Target: a lattice parameter b of 3.500 Å ± 0.020 Å for CuH4Cl2O2 (Pmna). Runs with rev-vdW-DF2 in VASP vary the pressure until the target is met. Runs are possible only at 0, 2.5, 5 and 7.5 GPa.

The first run, at 0 GPa, gives 3.759 Å. The value so far is too high. Since pressure usually shortens the lattice parameters, the next run uses 2.5 GPa. It gives 3.603 Å.

The linear estimate from the last two runs is about 4.2 GPa. We run at 5 GPa, the closest available setting, and get 3.512 Å. This lies within the tolerance, so the search ends after three runs.